# Selection of a crystal with a given band gap from crystals of space group Pnma

A band gap of 3.098 eV, within 0.200 eV, is looked for among 9 crystals of space group Pnma. Candidates are calculated singly with HSE06@PBE in GPAW. The crystal structures had been relaxed with PBE before these calculations.

The candidates are listed with their known mean atomic mass.

| candidate | mean atomic mass (u) |
|---|---|
| SrCaSn | 82.1 |
| SrCaGe | 66.8 |
| YF3 | 36.5 |
| Cs2Se | 114.9 |
| SrCaSi | 51.9 |
| ZrO2 | 41.1 |
| AgS | 70.0 |
| Zn2BrN | 56.2 |
| PbCO3 | 53.4 |

Among crystals of space group Pnma, a higher mean atomic mass has mostly been found together with a smaller band gap in earlier results. The choice of the next candidate was guided by this.

A first calculation for ZrO2 yields 4.775 eV. The value lies above the target, and a candidate with a higher mean atomic mass is taken: PbCO3 (53.4 u), which gives 4.851 eV. Against the rule of thumb, PbCO3 led further from the target, which shows that more than the mean atomic mass matters. The search is continued nonetheless. With the result above the target, SrCaGe is calculated next, as its mean atomic mass of 66.8 u is higher. This yields 0.869 eV. The linear estimate from the last two results is a mean atomic mass of about 59.3 u. The remaining candidate nearest to that is Zn2BrN, at 56.2 u, and it gave 3.070 eV. This crystal matches the target of 3.098 eV within the tolerance and is taken as the result of the search.